### Target formation energy across crystals that contain magnesium

One at a time, 15 crystals that contain magnesium are calculated with PBE in the unnamed code until one reaches a formation energy of -0.545 eV/atom, within 0.090 eV/atom.

The volume per atom of every candidate is known from earlier calculations:

```
candidate,structure,volume per atom (Å³)
Mg4CuO5,I4/m,9.637
BaSr2MgSi2O8,P-3m1,13.496
LaMgBiSb,P4/nmm,29.284
Na4MgTe2Cl2,I4/mmm,26.408
Mg2SnSe3,P-3m1,23.373
Mg3CdO4,P2/m,10.743
Mg5ZnAl3GaO12,Cm,10.970
Mg2ZnAg,Heusler,18.288
MgZn2HgTe4,P-4m2,32.463
MgZn3Se4,Pm-3m,19.760
MgMnSe2,P-4m2,25.771
Mg2InAgSe4,Cm,27.950
Mg2Zn2SeS3,P3m1,22.489
CaMgHf2P4,P4/mmm,19.396
La6MgIn,Cm,33.772
```

Within crystals that contain magnesium, earlier results indicate that the formation energy is mostly higher where the volume per atom is larger. This guides which candidate comes next.

The first candidate is Mg5ZnAl3GaO12, with a formation energy of -2.471 eV/atom. Since the result lies below the target, Mg2InAgSe4 comes next, with a larger volume per atom of 27.950 Å³. Its value is -0.817 eV/atom. By a linear estimate from the last two results, the target lies near a volume per atom of 30.742 Å³. The closest candidate left is LaMgBiSb (29.284 Å³), which yields -0.705 eV/atom. Below the target. Next is MgZn2HgTe4, whose volume per atom is larger at 32.463 Å³, giving -0.478 eV/atom. This crystal is the one sought, and the search ends.